For InSb (zinc blende), we seek the share of In replaced by Al that yields a volume per atom of 33.87 Å³ to within 0.30 Å³, by means of PBEsol calculations in VASP 6.6.1. The search is restricted to the discrete settings 0, 25, 50, 75 and 100 %.

At 75 %, the first run returns 30.54 Å³. The value so far is below the target. To establish the direction of change, a second run is made at 100 %, returning 29.34 Å³. A linear estimate from the two latest runs gives approximately 6 %. Running at the nearest available setting, 0 %, yields 34.70 Å³. From a linear estimate through the last two points, the target should lie at roughly 15 %. At 25 %, the closest available setting, we obtain 33.18 Å³. The search terminates without success. The settings 0 % and 25 %, which are neighbours in the available range, bracket 33.87 Å³ without either meeting the tolerance. Of these, 25 % comes closest, with 33.18 Å³, and linear interpolation suggests approximately 14 %.

The table below collects every run reported here, in the sequence in which it was performed.

| share replaced (%) | volume per atom (Å³) |
|---|---|
| 75 | 30.54 |
| 100 | 29.34 |
| 0 | 34.70 |
| 25 | 33.18 |